The task is to find the pressure at which the mean nearest-neighbour distance of CsLuBr2Cl2 (R3m) reaches 2.872 Å, within 0.002 Å. SevenNet-l3i5 calculations in SevenNet provide the answer. The available runs cover 0, 0.5, 1, 1.5 and 2 GPa and no settings in between.

The search begins at 0 GPa, which gives 2.890 Å.
The current result is too high, and pressure usually brings the atoms closer together. The search therefore tries 0.5 GPa next and obtains 2.877 Å.
We need to go further in the same direction and run 1 GPa, which returns 2.865 Å.
The search ends without a match. Settings 0.5 GPa and 1 GPa are neighbours and bracket the target of 2.872 Å, yet both results fall outside the tolerance. Setting 0.5 GPa comes closest with 2.877 Å. Linear interpolation between the two places the target at about 0.71 GPa.